**Screening crystals of three elements for a target longitudinal speed of sound**

Question: which of 10 crystals of three elements reaches a longitudinal speed of sound of 6.24 km/s, to within 0.09 km/s? Candidates are run one after another with PET-OMat-S in UPET 0.3.1.

Earlier calculations have already provided the volume per atom for all candidates. They are:

```
candidate     structure  volume per atom (Å³)
Ni3Cu3Ir2          P2/m                 12.36
ZnCo3N            Pm-3m                 10.50
MgCuSe2             R3m                 23.78
Ag2Ir3Ru5          Cmmm                 14.72
Hf2W3Si10          C2/m                 14.62
Cu3TeSe            P4mm                 18.12
LuScOs4          P6_3mc                 17.24
MgZnSe2          Pmc2_1                 25.30
Fe2PdPt            P4mm                 13.86
CuAgSn     half-Heusler                 19.77
```

The choice is guided by earlier results for crystals of three elements, where the longitudinal speed of sound is mostly lower when the volume per atom is larger.

The first candidate is MgZnSe2, with a longitudinal speed of sound of 4.33 km/s.

The result is below the target, so the next candidate should have a smaller volume per atom. Hf2W3Si10, with 14.62 Å³, comes out at 5.92 km/s.

The last two results, joined by a straight line, point to a volume per atom near 12.47 Å³. Of the remaining crystals, Ni3Cu3Ir2 fits best (12.36 Å³). Its result is 5.06 km/s.

The rule of thumb fails for Ni3Cu3Ir2, whose result is further from the target. So the volume per atom alone isn't enough, and the search continues. Since that is too low, we pick ZnCo3N, whose volume per atom is smaller at 10.50 Å³. Its result is 6.25 km/s.

That fits, so the search stops with this crystal.